Adjustment of the volume per atom of CaSO4 (F-43m) by variation of the pressure

Sought is the pressure at which CaSO4 (F-43m) has a volume per atom of 25.3 Å³ (within 0.1 Å³). Calculations with PET-OMat-S in UPET 0.3.1 are used for this. No settings other than 0, 1, 2 and 3 GPa are accessible for the runs.

A starting run at 0 GPa yields 25.8 Å³. It is known that pressure lowers the volume per atom. With the current value too high, the search was therefore moved to 2 GPa, which gave 24.8 Å³. From a straight line through the last two results, the target is expected near 1.0 GPa. The run is made at 1 GPa and gives 25.3 Å³. This result is accepted, as it falls within the tolerance of the target. The search required three runs.